Looking through crystals of three elements for a given minimum direct gap

This entry searches 12 crystals of three elements for one with a minimum direct gap of 3.661 eV, allowing 0.100 eV. I calculate candidates in turn with MS2, using GPAW 26.7.0. These calculations start from structures relaxed earlier with PBEsol.

Here is the mean atomic mass of each candidate, known beforehand.

```
candidate  structure  mean atomic mass (u)
Si4SnC5         P3m1                  29.1
InCuO2      P6_3/mmc                  52.6
MgZn5S6         P3m1                  45.3
LiVF3            R-3                  23.0
MgSiN2         I-42d                  20.1
K2ClF         P4/mmm                  33.2
AlInP2           R3m                  50.9
Al5Ga3N8          Cm                  28.5
KYS2            R-3m                  48.0
Al8As7P         Pmm2                  48.2
Al8SbAs7        Pmm2                  53.9
AgAuI2           R3m                 139.7
```

For crystals of three elements, earlier results suggest that a higher mean atomic mass mostly goes with a smaller minimum direct gap, and the choice of candidates follows this.

The calculation for Al8As7P, the first candidate, gives 1.775 eV.

The result is below the target. I turn to a crystal with a lower mean atomic mass, MgSiN2 (20.1 u), which gives 4.024 eV.

A straight line through the last two results puts the target at a mean atomic mass of about 24.6 u. Of those left, LiVF3 comes nearest (23.0 u). It gives 2.969 eV.

Summary after three runs: the search found no crystal. With 3.661 eV as the target, the search rule and the results in hand place the wanted mean atomic mass between 20.1 u and 23.0 u, and no remaining candidate has a value there. The closest result was 4.024 eV, for MgSiN2.